Data on PbIBr (R3m): volume per atom versus biaxial strain in the (0001) plane

At which biaxial strain in the (0001) plane does the volume per atom of PbIBr (R3m) come to 39.4 Å³, within 0.1 Å³? The question was answered with rev-vdW-DF2 calculations carried out in VASP 6.6.1. Runs are available at -1.2, 0, +1.2 and +2.4 % and at no other settings, which means the setting in question can only be one of these.

At 0 %, the first value obtained is 39.0 Å³. It is known that stretching a crystal usually gives it more volume. With the current value too low, this pointed the search toward +1.2 %, and the run there gave 39.4 Å³. Since the value is within the tolerance, the search ends at this run, having used two runs in total.